## Tuning the minimum direct gap of ZnSe (wurtzite) by thickness of a film with (10-10) faces

It is to be determined at which thickness of a film with (10-10) faces the minimum direct gap of ZnSe (wurtzite) reaches 1.52 eV, within 0.03 eV. This is answered by calculations with PBE in VASP 6.6.1. Calculations can be performed only at 3.5, 7, 10.5 and 14 Å.

A first calculation at 7 Å yields 1.81 eV.

The value obtained so far lies above the target. To determine the direction in which to proceed, a run at 3.5 Å is added, and 2.22 eV is obtained.

The last step went in the wrong direction, so the next run is made on the other side, at 10.5 Å. It gives 1.64 eV.

The value moved toward the target without reaching it. The setting is therefore advanced further, to 14 Å, where 1.54 eV is obtained.

This is within the tolerance around the target of 1.52 eV, and the search is ended after four runs.